**Setting the biaxial strain in the (10-10) plane to reach a target volume per atom in WMoSb2 (P-6m2)**

The aim was a volume per atom of 20.051 Å³ for WMoSb2 (P-6m2), within 0.020 Å³, by varying the biaxial strain in the (10-10) plane. Calculations used PET-MAD-S 1.6 in UPET. Only -0.8, 0, +0.8 and +1.6 % are available as settings for the runs.

We started at 0 %. This gives 19.704 Å³. It is known that stretching a crystal usually gives it more volume. The result so far was too low, so the next setting was +1.6 %. This gave 20.040 Å³. The search stops here, since the result matches 20.051 Å³ within the tolerance.